The task is to find the strain along [001] under uniaxial stress at which Ni3C (Pnma) has a density of 8.56 g/cm³, allowing a deviation of 0.01 g/cm³. To do so, we perform calculations with PET-MAD-S 1.6 in UPET 0.3.1. Only the settings 0, +1.2, +2.4 and +3.6 % are available for the calculations.

Our starting point is 0 %, which gives 8.63 g/cm³.

Our result is too high, and we use what is known to decide the next step. As stretching a crystal usually lowers its density, the appropriate setting is +1.2 %. With it we obtain 8.59 g/cm³.

The last two runs define a straight line, which crosses the target at approximately +2.1 %. At the nearest available setting, +2.4 %, we obtain 8.56 g/cm³.

The result meets the target of 8.56 g/cm³ within the tolerance, and no further runs are needed.